Our task concerns InP (zinc blende). We look for the isotropic strain at which its band gap is 0.94 eV, within 0.03 eV. The calculations use r2SCAN and run in the unnamed plane-wave code. Only the following settings can be chosen for a run: 0, +0.5, +1, +1.5, +2, +2.5 and +3 %.

We begin at +2.5 %. The first run gives 0.60 eV. The target is higher than this. With only one run, the direction is unknown. So we also calculate at +1 %, which yields 0.85 eV.

The last two runs define a straight line. That line hits the target near +0.46 %. We run at +0.5 %, the nearest setting, and obtain 0.94 eV. This result is within the tolerance. No more runs are needed.

The table below lists every run described above, in the order in which it was made.

```
strain (%)  band gap (eV)
2.5                  0.60
1                    0.85
0.5                  0.94
```